For TiGeO4 (Cmmm), the biaxial strain in the (001) plane that gives a volume per atom of 9.86 Å³, within 0.02 Å³, is sought here with PET-OMat-S+D3(BJ) in UPET. Calculations can be carried out only at the following settings: -1.6, -0.8, 0, +0.8 and +1.6 %.

The first run, at 0 %, gives 10.08 Å³. Physically, stretching a crystal usually gives it more volume. The value so far being too high, the next run uses -0.8 % and produces 9.97 Å³. A straight line through the last two runs reaches the target at about -1.60 %. The nearest available setting is -1.6 %, which gives 9.86 Å³. The search is complete, since this value is within the tolerance.